We ask at which biaxial strain in the (001) plane the maximum lasting d-shell moment of Fe2NiSe4 (C2/m) reaches 1.943 μB, within 0.010 μB. We answer this with PBEsol+DMFT calculations in w2dynamics. We used structures relaxed previously with r2SCAN. The calculations assume a paramagnet at 600 K. Calculations are available only at -2.25, -1.5, -0.75 and 0 %.

The first run, at -1.5 %, gives 1.809 μB. The first value is too low. To learn which way to move, we run at 0 %. This gives 2.004 μB. A linear estimate from the last two runs points to about -0.47 %. We run the closest available setting, -0.75 %. This yields 1.946 μB. This agrees with the target within the tolerance, and the search ends.